Task: pick out, from 8 crystals that contain palladium, one with a shear modulus of 90.4 GPa (within 2.0 GPa). The shear modulus comes from PET-OMat-S runs in UPET, one crystal per run.

Each candidate's formation energy is already known from earlier work. Here they are.

| candidate | structure | formation energy (eV/atom) |
|---|---|---|
| Pd4Si3Ge | Cmc2_1 | -0.504 |
| Co10NiPd | P3m1 | 0.032 |
| CoPdB2 | P2_1/m | -0.111 |
| MnCoPdPt | Pmmm | -0.169 |
| NiPdGe4 | R-3m | -0.182 |
| AgPd2Sn2 | P3m1 | -0.369 |
| NiPdB2 | Pmn2_1 | -0.080 |
| BaSrHf2Pd4Bi4 | R3m | -0.604 |

In crystals that contain palladium, formation energy and shear modulus mostly move together. Those with a higher formation energy tend to have a higher shear modulus. We choose with this in mind. Our first choice is CoPdB2. The calculation gives 76.0 GPa. A higher formation energy should bring the value up. So we try Co10NiPd, at 0.032 eV/atom. The result is 89.6 GPa. That is the crystal we wanted. It took two runs.